# Screening crystals that contain lanthanum for a chosen density of states near the Fermi level

Our goal is to find, among 13 crystals that contain lanthanum, a crystal with a density of states near the Fermi level of 1.3 states/eV per atom, to within 0.1 states/eV per atom. The density of states near the Fermi level is calculated with AM05 in SIESTA, one candidate at a time. The geometry of each crystal comes from an earlier relaxation with PBEsol. The table below gives the mean atomic mass of each candidate, which we know in advance.

| candidate | structure | mean atomic mass (u) |
|---|---|---|
| KLaCd4 | F-43m | 104.61 |
| LaMn2Ge2 | I4/mmm | 78.81 |
| La3Sc | Imm2 | 115.42 |
| CaLaCd4 | F-43m | 104.77 |
| LaB6 | Pm-3m | 29.11 |
| La2PdO4 | I4/mmm | 64.03 |
| LaMnSi2 | Cmcm | 62.50 |
| La2FeO4 | I4/mmm | 56.81 |
| La2ZrCoO6 | P4/mmm | 52.40 |
| LaCu2 | P6/mmm | 88.67 |
| LaFe2Ge2 | I4/mmm | 79.17 |
| La3Ag | P6_3/mmc | 131.15 |
| SrLaCd4 | F-43m | 112.69 |

Earlier results for crystals that contain lanthanum show that those with a higher mean atomic mass mostly have a higher density of states near the Fermi level, and we use this to guide the choice. Our first choice is LaCu2, and we get 0.6 states/eV per atom. This is below the target. The next crystal is La3Ag, whose mean atomic mass of 131.15 u is higher. It gives 1.3 states/eV per atom. This is the one, so we stop the search here.